### A target gap between filled and empty levels among point defects in crystals that contain scandium

We search 15 point defects in crystals that contain scandium for a gap between filled and empty levels of 3.3 eV, within 0.2 eV, calculating one candidate after another with HSE06 in the unnamed plane-wave code.

Here is the change in volume per atom of each candidate, as found in earlier calculations.

```
candidate    crystal structure                      defect  change in volume (%)
ScNbO4                    P2/c  La-doped, cell of 24 atoms                  4.74
ScZn3AlO6                  R3m  Ga-doped, cell of 44 atoms                  0.62
ScZrAgS4                  Imma   O-doped, cell of 28 atoms                 -1.51
ScN                  rock salt   Y-doped, cell of 54 atoms                  1.10
ScTaO4                    P2/c                      25% Ir                 -0.72
ScVO4                   I4_1/a  Ag-doped, cell of 24 atoms                  0.67
SrSc2O4                   Cmcm  Bi-doped, cell of 42 atoms                  2.62
ScV2AgO7                    C2   W-doped, cell of 33 atoms                  0.75
BaScCuSe3                 Cmcm  As-doped, cell of 36 atoms                 -0.03
Sc2Se3                     R-3  Sn-doped, cell of 40 atoms                  0.74
BaSc2Se4O12                P-1  Bi-doped, cell of 38 atoms                  1.22
Sc2O3                     C2/m  Se-doped, cell of 45 atoms                  3.35
Sc2Ge2O7                  C2/m  Bi-doped, cell of 33 atoms                  2.34
CaSc2O4                   Cmcm  In-doped, cell of 42 atoms                 -0.91
CuScO2                P6_3/mmc   S-doped, cell of 32 atoms                  1.89
```

We can use what is known for point defects in crystals that contain scandium. In earlier results, those with a larger change in volume per atom mostly had a larger gap between filled and empty levels, so that is how we pick. The first candidate is W-doped ScV2AgO7, and its gap between filled and empty levels comes out as 2.2 eV. Too low, which points to a larger change in volume per atom. S-doped CuScO2, at 1.89 %, gives 3.3 eV. That matches the target 3.3 eV within the tolerance, so this is the crystal we wanted.